### Determination of the pressure giving a set density for Sr2IrS2O2 (I4/mmm)

Question: at which pressure does the density of Sr2IrS2O2 (I4/mmm) reach 6.87 g/cm³, within 0.02 g/cm³? Answered by calculations with PBEsol in VASP. Only the settings 0, 2.5, 5 and 7.5 GPa are available for calculation.

Run 1 (0 GPa): 6.38 g/cm³. The value so far is too low. Since pressure raises the density, the next setting is 5 GPa, on the side this indicates. It gives 6.72 g/cm³.

Estimate (straight line, last two runs): 7.2 GPa. Available setting closest to it: 7.5 GPa, with 6.86 g/cm³. The result lies within the tolerance around the target 6.87 g/cm³. The search stops after three runs.